Screening crystals of space group I-42m for a chosen minimum direct gap

The task is to find which of 11 crystals of space group I-42m reaches a minimum direct gap of 3.28 eV ±0.10 eV. Candidates are run one by one with PBEsol in SIESTA 5.4.2. Known mean atomic mass of each candidate:

| candidate | mean atomic mass (u) |
|---|---|
| BaSrZr2O6 | 50.3 |
| Na2CdSnTe4 | 98.4 |
| CdAg2SiS4 | 60.6 |
| KHf2BiO6 | 70.1 |
| Hf3SnS8 | 75.9 |
| Na2CdSnSe4 | 74.1 |
| Na2CdSnS4 | 50.7 |
| Na3NbO8 | 24.2 |
| Zr3HfO8 | 48.3 |
| InB3P4 | 33.9 |
| Zr3SnO8 | 43.4 |

Among crystals of space group I-42m, those with a higher mean atomic mass have mostly had a smaller minimum direct gap in earlier results. That guides which candidate to try. First candidate Zr3HfO8, result 4.02 eV. Since the value is too high, the next candidate is CdAg2SiS4, whose mean atomic mass is higher (60.6 u). Result: 1.20 eV. A straight line through the last two results puts the target at a mean atomic mass of about 51.5 u. Closest among those left is Na2CdSnS4 (50.7 u), which gives 2.11 eV. As the value fell short of the target, BaSrZr2O6, whose mean atomic mass is lower at 50.3 u, was calculated next and gave 3.47 eV. Result: nothing found. To reach 3.28 eV, the crystal would need a mean atomic mass in the range 50.3 u to 50.7 u, judging by the runs so far and the search rule. None of the candidates not yet tried lies there. The closest was BaSrZr2O6, with 3.47 eV.